We asked at which share of O replaced by S the density of SrNiO3 (P6_3/mmc) reaches 4.0 g/cm³, to within 0.1 g/cm³, and answered this with r2SCAN calculations in the unnamed plane-wave code. Only the settings 0, 33.3, 66.7, 83.3 and 100 % are accessible in these calculations.

Starting at 0 %, we obtain 5.4 g/cm³.

Because the first run was made at an extreme setting and its value came out too high, the search can move in one direction only. With 66.7 %, the result is 4.4 g/cm³.

The linear estimate based on the last two runs is about 93 %. At 100 %, the nearest setting available, the result is 4.0 g/cm³.

This is within the tolerance, so the search is complete.